**Tuning the lattice parameter c of NiWSi (Amm2) through the pressure**

To find the pressure at which NiWSi (Amm2) attains a lattice parameter c of 7.9630 Å, within 0.0050 Å, we performed a series of PBEsol calculations with VASP. Since runs are possible only at 0, 3, 6 and 12 GPa, the answer is restricted to these values.

The search started from 0 GPa, which gives a value of 8.0179 Å.
It is known that pressure usually shortens the lattice parameters. As the current result was too high, this pointed to 6 GPa as the next setting, and the run there gave 7.9649 Å.
The result is thus within the tolerance, and the search concluded after two runs in total.